Here the target is a change in volume per atom of 2.1 %, within 0.1 %. There are 14 gallium-doped crystals that contain nitrogen to choose from. We work through them one at a time with r2SCAN in the unnamed plane-wave code.

The table shows the distance to the site's neighbours for every candidate, taken from earlier calculations.

| candidate | crystal structure | defect | mean distance to neighbours (Å) |
|---|---|---|---|
| Y2C3N6 | C2/m | Ga-doped, cell of 33 atoms | 1.7243 |
| Ti2InN | P6_3/mmc | Ga-doped, cell of 32 atoms | 2.9876 |
| HfSiN2O | P2_1 | Ga-doped, cell of 30 atoms | 1.8842 |
| BN | wurtzite | Ga-doped, cell of 72 atoms | 1.7916 |
| Al6C3N2 | R-3m | Ga-doped, cell of 44 atoms | 1.9333 |
| CN | Pnnm | Ga-doped, cell of 64 atoms | 1.7775 |
| Sc3InN | Pm-3m | Ga-doped, cell of 35 atoms | 3.1101 |
| ZnCN2 | I-42d | Ga-doped, cell of 48 atoms | 2.0812 |
| Zn3N2 | Ia-3 | Ga-doped, cell of 40 atoms | 1.9940 |
| CuBC4N4 | P-43m | Ga-doped, cell of 40 atoms | 1.8674 |
| SiGe5N8 | Pm | Ga-doped, cell of 28 atoms | 1.8927 |
| Ti2AlN | P6_3/mmc | Ga-doped, cell of 32 atoms | 2.8943 |
| Sc6In2CN | Fm-3m | Ga-doped, cell of 40 atoms | 3.1424 |
| NbN | NiAs type | Ga-doped, cell of 48 atoms | 2.2722 |

We use a rule from earlier results for gallium-doped crystals that contain nitrogen. A larger distance to the site's neighbours usually comes with a smaller change in volume per atom. This guides the choice.

1. The first candidate is Ga-doped ZnCN2. Its change in volume per atom comes out at -0.5 %.
2. Too low. The next candidate should have a smaller distance to the site's neighbours. We take Ga-doped Y2C3N6 (1.7243 Å), which gives 2.2 %.

That is the crystal we wanted. It took two runs.